Screening selenium-doped crystals that contain phosphorus for a target maximum gap near the Fermi level

The question is which of 13 selenium-doped crystals that contain phosphorus reaches a maximum gap near the Fermi level of 0.594 eV within 0.040 eV. Calculations with PBE in the unnamed code address one candidate at a time. For each candidate, the distance to the site's neighbours is already available from earlier calculations. Values are listed below.

```
candidate    crystal structure                                                                defect  mean distance to neighbours (Å)
Ga4In3As2P5                 Cm                                            Se-doped, cell of 28 atoms                            2.639
Ga2AsP                      C2                                            Se-doped, cell of 36 atoms                            2.577
AlGa2P3                   Imm2                                            Se-doped, cell of 30 atoms                            2.562
Al3AsP2                   P3m1                                            Se-doped, cell of 48 atoms                            2.552
Ga3As2P                   P3m1  Se-doped, +0.5% biaxial strain in the (0001) plane, cell of 24 atoms                            2.596
Al4SbAsP2                   Pm                                            Se-doped, cell of 32 atoms                            2.576
Al4SbAs2P                P-42m                                            Se-doped, cell of 32 atoms                            2.597
AlGa2As2P                 P3m1                                            Se-doped, cell of 24 atoms                            2.587
AlGa2AsP2                 P3m1                                            Se-doped, cell of 24 atoms                            2.557
Ga3AsP2                     Cm                                            Se-doped, cell of 36 atoms                            2.570
Al2AsP                   P-4m2                                            Se-doped, cell of 32 atoms                            2.563
Ca2Be4As3P                  Cm                                            Se-doped, cell of 50 atoms                            2.421
Al4GaAs4P                  R3m                                            Se-doped, cell of 40 atoms                            2.580
```

Among selenium-doped crystals that contain phosphorus, a larger distance to the site's neighbours mostly goes with a smaller maximum gap near the Fermi level, according to earlier results. The search uses this.

Se-doped AlGa2As2P is calculated first: 0.731 eV. Too high. Next is Se-doped Al4SbAs2P, with the larger distance to the site's neighbours of 2.597 Å, giving 0.575 eV. This is the crystal that was sought. The search ends.